Screening crystals that contain lithium by formation energy

Among 9 crystals that contain lithium, the one with a formation energy of -1.0476 eV/atom, within 0.0500 eV/atom, is sought. The formation energy is calculated for one candidate at a time, with SevenNet-0 in SevenNet. Earlier calculations give the following values of mean nearest-neighbour distance for the candidates.

```json
[
  {"candidate": "Li2Cu2TeO6", "structure": "C2/m", "mean nearest-neighbour distance (Å)": 1.9873},
  {"candidate": "LiHO", "structure": "Pmc2_1", "mean nearest-neighbour distance (Å)": 1.3247},
  {"candidate": "Li2Fe2AsP", "structure": "P4mm", "mean nearest-neighbour distance (Å)": 2.3922},
  {"candidate": "LiIr6P4", "structure": "P-6m2", "mean nearest-neighbour distance (Å)": 2.3964},
  {"candidate": "LiCu2F6", "structure": "P321", "mean nearest-neighbour distance (Å)": 1.9047},
  {"candidate": "Li2HgSiTe4", "structure": "I-42m", "mean nearest-neighbour distance (Å)": 2.6344},
  {"candidate": "CaLi4CdGe2", "structure": "R-3m", "mean nearest-neighbour distance (Å)": 2.7236},
  {"candidate": "LiGaS2", "structure": "Pna2_1", "mean nearest-neighbour distance (Å)": 2.3321},
  {"candidate": "LiAlSn2O6", "structure": "Pmm2", "mean nearest-neighbour distance (Å)": 1.9646}
]
```

For crystals that contain lithium, earlier results indicate that mean nearest-neighbour distance and formation energy mostly rise together. The candidates are chosen with this in mind. For CaLi4CdGe2, taken first, a formation energy of -0.3581 eV/atom is found. The value is too high. The next candidate, LiGaS2, has a smaller mean nearest-neighbour distance (2.3321 Å). For it, -1.0272 eV/atom is obtained. This is the crystal that was looked for, and the search ends.